This section searches 9 crystals that contain zinc for a transverse speed of sound of 3.5 km/s within 0.1 km/s, calculating one candidate after another with MACE-MPA-0 in MACE. For every candidate the mean atomic mass is available in advance:

```
candidate,structure,mean atomic mass (u)
Zn2SiSnO6,R-3,37.35
Mg3ZnSn2O8,R-3m,35.98
ZnAlGa3CdO8,R3m,38.71
MnZnPd4,P2_1/m,91.00
MgZn5O6,Cm,37.27
TiZn3,Cu3Au type,61.00
ZnNiS4,P2_1/c,42.05
ZnCdGe2O4,Cm,48.38
V2Zn5Al,C222,56.97
```

The choice is guided by earlier results for crystals that contain zinc, in which a higher mean atomic mass was mostly accompanied by a lower transverse speed of sound.

The first candidate is MnZnPd4, with a transverse speed of sound of 2.1 km/s. The value is below the target, which calls for a lower mean atomic mass. ZnCdGe2O4, at 48.38 u, gives 1.4 km/s. The result for ZnCdGe2O4 does not follow the rule of thumb and moves away from the target. The mean atomic mass alone does not govern the outcome. The search continues. Since the value lies below the target, MgZn5O6 is chosen for its lower mean atomic mass of 37.27 u. It yields 2.9 km/s. The result falls short of the target. The next candidate has a lower mean atomic mass: Mg3ZnSn2O8 (35.98 u), giving 3.5 km/s. With this result the crystal matches the target of 3.5 km/s within the tolerance, and the search stops.